Using VASP 6.6.1 with PBE, the search determines the biaxial strain in the (0001) plane at which the density of VGaC2 (P3m1) equals 4.91 g/cm³, within a tolerance of 0.01 g/cm³. Runs are possible only at the following settings: -1, 0, +1 and +2 %.

The first run, at 0 %, gives 4.87 g/cm³.

It is known that stretching a crystal usually lowers its density. With the value so far too low, the workflow continues on the side this indicates and calculates -1 %, which yields 4.93 g/cm³.

No available setting meets the tolerance. The target of 4.91 g/cm³ lies between the results of the neighbouring settings -1 % and 0 %, but both miss it by too much. Of the two, -1 % comes closest with 4.93 g/cm³, and linear interpolation places the target at roughly -0.7 %.